Tuning the uniaxial stress of GeO2 (P3_221) by strain along [1-100] under uniaxial stress

Using SIESTA 5.4.2 with WC, runs at several values of the strain along [1-100] under uniaxial stress are made until the uniaxial stress of GeO2 (P3_221) is within 0.060 GPa of 0.576 GPa. Runs are available only at the following settings: -1.5, -0.75, +0.75 and +1.5 %.

Starting at −1.5 %, the calculation gives −0.642 GPa. Going to −0.75 % is the natural next step, because the value is too low and more stretching needs more tensile stress. The run at −0.75 % gives −0.288 GPa.

From a straight line through the two latest results, the target should be reached at roughly +1.08 %. At +0.75 %, the nearest setting available, the result is 0.315 GPa. The last two runs, joined by a straight line, give an estimate of about +1.40 %. The next run therefore goes to +1.5 %, the nearest available setting, giving 0.603 GPa. The result lies within the tolerance, and the search is finished.